Matching a wanted density across crystals of space group C2 that contain oxygen

Among 13 crystals of space group C2 that contain oxygen, we look for one with a density of 5.39 g/cm³, to within 0.20 g/cm³. Candidates are calculated one after another with r2SCAN in VASP 6.6.1. The mean atomic mass of each candidate is already known and is listed below.

| candidate | mean atomic mass (u) |
|---|---|
| B3AsO6 | 20.33 |
| CdSi2SnO7 | 36.30 |
| Li2TaNbO6 | 38.37 |
| LuYSc2Ta4O16 | 55.57 |
| BaCa3Pd2O6 | 47.20 |
| Ga2Cd4AgAuO8 | 63.87 |
| K2TaNbO6 | 44.80 |
| ScInSiGeO7 | 33.86 |
| Li4GeCO6 | 17.37 |
| Na2TaNbO6 | 41.58 |
| SiGeS2O2 | 32.81 |
| La3Y3Ta2O14 | 57.70 |
| LuScTi2O7 | 38.88 |

The choice of candidate rests on a trend from earlier results for crystals of space group C2 that contain oxygen. Those with a higher mean atomic mass mostly show a higher density.

1. Starting with La3Y3Ta2O14, the density comes out as 6.70 g/cm³.
2. Too high, so we move to a lower mean atomic mass. For BaCa3Pd2O6, with 47.20 u, the result is 5.44 g/cm³.

This crystal is the one sought, and the search ends.